Screening of crystals that contain germanium by formation energy

Calculations with PBE+U in VASP were performed for one candidate at a time, in order to identify among 13 crystals that contain germanium one whose formation energy is -2.289 eV/atom, within 0.080 eV/atom. The following table gives the known mean atomic mass of every candidate.

```json
[
  {"candidate": "EuAl2GeSn", "structure": "Pnma", "mean atomic mass (u)": 79},
  {"candidate": "GdPt2SiGe", "structure": "P4/nmm", "mean atomic mass (u)": 130},
  {"candidate": "Gd2TmPd4Ge4", "structure": "Immm", "mean atomic mass (u)": 109},
  {"candidate": "SrNi2Ge2O8", "structure": "P-3c1", "mean atomic mass (u)": 37},
  {"candidate": "GdRuSiGe", "structure": "Immm", "mean atomic mass (u)": 90},
  {"candidate": "Gd6Zn23Ge", "structure": "Fm-3m", "mean atomic mass (u)": 84},
  {"candidate": "Gd3CoGe2", "structure": "Pnma", "mean atomic mass (u)": 113},
  {"candidate": "Li2CrGeO5", "structure": "Pmn2_1", "mean atomic mass (u)": 24},
  {"candidate": "Li5CrGe2O8", "structure": "C2", "mean atomic mass (u)": 22},
  {"candidate": "RbV3Ge2O9", "structure": "P6_3/mmc", "mean atomic mass (u)": 35},
  {"candidate": "GdMn6Ge6", "structure": "P6/mmm", "mean atomic mass (u)": 71},
  {"candidate": "Ba3Fe2Ge4O14", "structure": "C2", "mean atomic mass (u)": 45},
  {"candidate": "CsNiGeO4", "structure": "P6_3", "mean atomic mass (u)": 47}
]
```

Among crystals that contain germanium, a higher mean atomic mass has been found in earlier results to go mostly with a higher formation energy, and the choice of candidates was guided accordingly.

The first candidate is Li2CrGeO5, whose formation energy was calculated as -2.181 eV/atom.

A crystal with a lower mean atomic mass was needed after this high value, and Li5CrGe2O8, at 22 u, was calculated, giving -2.252 eV/atom.

The result matches the target of -2.289 eV/atom, and the search among the crystals was ended.